Locating the biaxial strain in the (100) plane that yields a desired in-plane stress for Ba3TiSn2O9 (P4/mmm)

Using UPET 0.3.1 with PET-MAD-S 1.6+D3(BJ), we search for the biaxial strain in the (100) plane that brings the in-plane stress of Ba3TiSn2O9 (P4/mmm) to 5.42 GPa within 0.60 GPa. Calculations are available only at -1.6, -0.8, +0.8 and +1.6 %.

The search begins at -0.8 %, with a result of -2.85 GPa. +0.8 % is chosen next because the value is too low and more stretching needs more tensile stress. This run gives 2.67 GPa.

The last two results, joined by a straight line, meet the target at roughly +1.60 %. At +1.6 %, the nearest setting, the calculation yields 5.07 GPa. This value falls inside the tolerance, which concludes the search.